## Dependence of the volume per atom of HfTa2W2C5 (Imm2) on the strain along [010] under uniaxial stress and choice of a working point

Target: a volume per atom of 10.78 Å³ for HfTa2W2C5 (Imm2), within 0.01 Å³, reached by adjusting the strain along [010] under uniaxial stress. Method: PBEsol, in VASP 6.6.1. Calculations are available only at the following settings: -1.2, 0, +1.2 and +2.4 %.

Starting at 0 %, the result is 10.86 Å³.

Because stretching a crystal usually gives it more volume, a result that is too high tells us which side to search next. The protocol takes -1.2 % and obtains 10.78 Å³.

The deviation from the target is now within the tolerance. The search therefore ends after two runs.